Formation energy search among crystals of space group Cm that contain sulfur

Candidates: 15 crystals of space group Cm that contain sulfur. Target formation energy -0.4540 eV/atom ± 0.0300 eV/atom. One calculation per candidate, PET-MAD-S 1.6, UPET. Known mean atomic mass for all candidates:

```
candidate     mean atomic mass (u)
Hg2SeS                      128.05
MgZnHg6Se2S6                102.72
Ga4Te2SeS3                   70.92
Hg4Te2SeS                   146.07
ZnCd3S4                      66.36
Zn3CdSeS3                    60.46
Sc2AlGaS6                    37.90
Pt2TeSe2S                   117.96
Cd4Te2SeS                   101.98
Zn7Te5SeS                    86.19
Cd10TeSe8S                   95.78
AlGaIn2S6                    51.87
Pb6Te3SeS2                  147.42
Hg7Te5SeS                   153.80
Zn4Te2SeS                    78.47
```

For crystals of space group Cm that contain sulfur, earlier results give a trend: where the mean atomic mass is higher, the formation energy is mostly higher. The choice of candidates follows this.

Start with Hg7Te5SeS: -0.2079 eV/atom. Too high, so the search moves to a lower mean atomic mass. Hg2SeS, with 128.05 u, gives -0.2380 eV/atom. Above target, so lower mean atomic mass next: MgZnHg6Se2S6, mean atomic mass 102.72 u, gives -0.4832 eV/atom. This crystal fits. No further candidates checked.